Selection of a crystal with a given minimum direct gap from crystals of space group P3m1

Objective: identify which of 13 crystals of space group P3m1 has a minimum direct gap of 2.25 eV, within 0.10 eV. The minimum direct gap is calculated for one candidate at a time with PBE0@PBE in GPAW. Structural relaxation was performed separately, with PBE.

Known values of mean atomic mass for all candidates:

| candidate | mean atomic mass (u) |
|---|---|
| Zn5CdSe6 | 76 |
| Mg2ZnAsP | 44 |
| Mg3TeSeS | 52 |
| Zn5CdS6 | 53 |
| AlGa2As3 | 65 |
| Zn5CdTe6 | 100 |
| MgCdTe2 | 98 |
| MgCd2SeS2 | 65 |
| Si5GeC6 | 24 |
| LiYSO | 36 |
| Si5SnC6 | 28 |
| Zn3HgSeS3 | 71 |
| Al2GaP3 | 36 |

In earlier results for crystals of space group P3m1, crystals with a higher mean atomic mass mostly had a smaller minimum direct gap, and this is used to direct the search.

Candidate 1: LiYSO. Calculated minimum direct gap: 4.34 eV.

The value is too high. MgCdTe2, with its higher mean atomic mass of 98 u, is calculated next and yields 2.63 eV.

To lower the result, Zn5CdTe6 is chosen, whose mean atomic mass is higher (100 u). Its value is 2.30 eV.

The result agrees with the target of 2.25 eV within the tolerance. This crystal is therefore the one sought, found after three runs.